### Screening of crystals that contain indium by Young's modulus

The aim is to find, among 10 crystals that contain indium, one with a Young's modulus of 169.6 GPa within 4.0 GPa. Candidates are calculated one after the other with PBE in the unnamed code. Earlier calculations give the formation energy for every candidate, as shown in the following table.

```
candidate             formation energy (eV/atom)
YAlInN3 (Cm)                               -0.85
GaInCu2O4 (P-3m1)                          -1.16
AlGa2In3As3P3 (P31m)                       -0.28
GaInSe3 (R-3)                              -0.42
Li2InPt (F-43m)                            -0.57
In2O3 (R-3c)                               -1.53
AlInCu2O4 (P-3m1)                          -1.48
In5AsP4 (Imm2)                             -0.24
Ga3InSb4 (Amm2)                            -0.14
ScInSi2O7 (C2)                             -2.68
```

The choice is guided by earlier results for crystals that contain indium, in which a higher formation energy mostly coincides with a lower Young's modulus.

The first candidate is AlInCu2O4, with a Young's modulus of 126.5 GPa.

Being below the target, this calls for a lower formation energy. ScInSi2O7, at -2.68 eV/atom, gives 171.3 GPa.

The crystal matches the target value 169.6 GPa within the tolerance, which ends the search.